### Determination of the strain along [001] under uniaxial stress at which NaZn2Ge2 (I4/mmm) attains a specified mean nearest-neighbour distance

Calculations with PBE+D3(BJ), carried out in CP2K 2026.2, were used to determine the strain along [001] under uniaxial stress at which the mean nearest-neighbour distance of NaZn2Ge2 (I4/mmm) equals 2.661 Å within 0.002 Å. Calculations are available only at the following settings: -2, -1, 0, +1 and +2 %.

The run at 0 %, the first of the series, gives 2.653 Å. As stretching a crystal usually moves its atoms apart, and the value obtained so far was too low, the search continued with +1 %. The result was 2.662 Å. This is within the tolerance, and the search ends here.